**Tuning the density of GeSn4 (R-3m) by strain along [010] under uniaxial stress**

At what strain along [010] under uniaxial stress does the density of GeSn4 (R-3m) reach 5.55 g/cm³, within 0.01 g/cm³? To be settled by PBEsol calculations in the unnamed plane-wave code. Calculations are limited to the settings -1.2, 0, +1.2 and +2.4 %.

The first calculation, at 0 %, comes out at 5.61 g/cm³. +2.4 % next, because the value is too high and stretching a crystal usually lowers its density. Result: 5.55 g/cm³. Inside the tolerance, so search finished. Total: two runs.